For SnO2 (rutile), the effective hole mass is to reach 1.416 mₑ, within 0.030 mₑ. The share of Sn replaced by Hf needed for this is found with r2SCAN+rVV10 calculations in VASP 6.6.1. The structures used here come from an earlier relaxation with PBEsol. Values can be obtained at 0, 25, 50, 75 and 100 %, but not in between.

The first setting is 25 %. It gives 1.571 mₑ.

The result is too high, but one run cannot show which way to move. A second run at 50 % gives 1.719 mₑ.

The value moved away from the target. So the next run is at 0 %, on the other side. It gives 1.412 mₑ.

This meets the target of 1.416 mₑ within the tolerance. The search is complete.